The question here is at which biaxial strain in the (010) plane the band gap of BiSBr (Pnma) reaches 1.818 eV, within 0.005 eV. We'll answer it with LDA calculations in SIESTA. The atomic positions and cells were relaxed with r2SCAN+D3(BJ) first. We can only run it at 0, +1.2, +2.4 and +3.6 %, so those are the settings to pick from.

At 0 %, the result is 1.769 eV.
Too low on the first try, and that was at the end of the range, so there is nothing further in that direction. We go to +2.4 %, which comes out at 1.857 eV.
The linear estimate from the last two runs puts the target at about +1.3 %. At +1.2 %, the nearest option, we get 1.818 eV.
This result meets the target within the tolerance, and with three runs made, we're finished.